The question is which of 10 crystals of three elements has a mean nearest-neighbour distance of 1.9692 Å, within 0.0300 Å. The mean nearest-neighbour distance is calculated for one candidate at a time with PBEsol in Quantum ESPRESSO.

The table below gives the known mean atomic mass of every candidate.

| candidate | structure | mean atomic mass (u) |
|---|---|---|
| MgAlAg2 | Heusler | 67 |
| Na2MgPb | P6_3/mmc | 69 |
| PdSiGe | I-4m2 | 69 |
| Zr2Cu3Ag | P3m1 | 80 |
| YAl2N3 | P-3m1 | 31 |
| CaMnO3 | Pnma | 29 |
| Hf5TaN6 | P2/m | 96 |
| Zn2CdO3 | P6_3mc | 49 |
| AlNiCu2 | F-43m | 53 |
| VMoN2 | P312 | 44 |

Earlier results for crystals of three elements show that those with a higher mean atomic mass mostly have a larger mean nearest-neighbour distance. This was used to guide the choice of candidates.

A first calculation for Zr2Cu3Ag yields 2.6860 Å. Too high a value is found, so the search moves to a lower mean atomic mass. For VMoN2, with 44 u, 2.0802 Å is obtained. Fitting a straight line to the last two results gives a mean atomic mass of about 37 u. So YAl2N3 is next, at 31 u. Its result is 2.1391 Å. With YAl2N3, the result moved away from the target instead of toward it. The mean atomic mass is evidently not all that counts, and further candidates are tried. Since the value is too high, a lower mean atomic mass is looked for. CaMnO3 (29 u) is chosen and gives 1.9750 Å. With this, the sought crystal is found, and no further candidates were calculated.